**The strain along [0001] under uniaxial stress at which MnFe3 (R-3m) reaches a target Fermi velocity**

We want to find the strain along [0001] under uniaxial stress at which the Fermi velocity of MnFe3 (R-3m) reaches 2.80 ×10⁵ m/s, within 0.01 ×10⁵ m/s. We answer this with calculations using PBEsol in SIESTA 5.4.2. Only the following settings are possible for the runs: -1.2, 0, +1.2 and +2.4 %.

The first run is at 0 %. It gives 2.72 ×10⁵ m/s. This is too low. One run does not show which way to go. So we make a second run at +2.4 %. It gives 2.58 ×10⁵ m/s.

A linear estimate from the last two runs gives about −1.4 %. The closest setting we have is −1.2 %. The run there gives 2.80 ×10⁵ m/s. This result is within the tolerance. The search took three runs in total.